### What biaxial strain in the (001) plane gives AuTe2I (Pmma) the in-plane stress we are after

To find the biaxial strain in the (001) plane at which AuTe2I (Pmma) has an in-plane stress of -1.58 GPa (within 0.10 GPa), I did a series of r2SCAN runs with the unnamed plane-wave code. The calculations can only be run at -2.4, -1.2, +1.2 and +2.4 %.

The first run, at -1.2 %, gave -0.76 GPa. So far the value had come out too high. As more stretching needs more tensile stress, the sensible next step was -2.4 %, and that run gave -1.53 GPa. That falls within the tolerance, so no further runs were needed.